## Tuning the effective hole mass of H4C8N (P-1) by pressure

To find the pressure that brings the effective hole mass of H4C8N (P-1) to 2.05 mₑ (within 0.05 mₑ), a series of EV93 calculations was run in VASP. Before these calculations, all structures were relaxed using HSE06+D3. Runs are available only at 1, 2, 3 and 4 GPa.

Starting at 3 GPa yields 2.27 mₑ. A second point is needed to find the direction, as the value is too high. At 2 GPa it is 2.55 mₑ. The next setting comes from a straight line through the last two runs, which hits the target at roughly 3.8 GPa. Nearest available is 4 GPa, with 2.05 mₑ. The result meets the target (2.05 mₑ) within tolerance. Search complete.